This exercise looks for a mean nearest-neighbour distance of 2.470 Å, within 0.040 Å, among 13 crystals that contain erbium. Candidates are run one after the other with PBEsol in VASP.

The following table gives the known mean atomic mass for each candidate.

| candidate | mean atomic mass (u) |
|---|---|
| Er2BiO2 (I4/mmm) | 115 |
| ErAgSn (half-Heusler) | 131 |
| ErSb (rock salt) | 145 |
| ErTlTe2 (R-3m) | 157 |
| ErCoAgB2 (I-4m2) | 71 |
| ErZrC2 (R-3m) | 71 |
| ErYGaCd (F-43m) | 110 |
| ErMnCoSi2 (I-4m2) | 67 |
| ErTiC4 (Pmmm) | 44 |
| ErNbS4 (I-4m2) | 65 |
| ErMn2AlAs (I4mm) | 76 |
| ErZn (CsCl type) | 116 |
| ErHgSn (half-Heusler) | 162 |

For crystals that contain erbium, earlier results link a higher mean atomic mass to a larger mean nearest-neighbour distance in most cases. The choice of candidates follows this rule.

The search begins with ErHgSn, which gives 2.964 Å.

Since the value is above the target, the next choice is ErZn, whose mean atomic mass is lower at 116 u. The result is 3.037 Å.

Against expectation, ErZn moved the result away from the target. The mean atomic mass alone does not decide, and the search continues. We need a lower value and therefore a lower mean atomic mass. The next candidate, ErNbS4 (65 u), yields 2.448 Å.

With this result the target of 2.470 Å is met, and the search among the crystals is complete.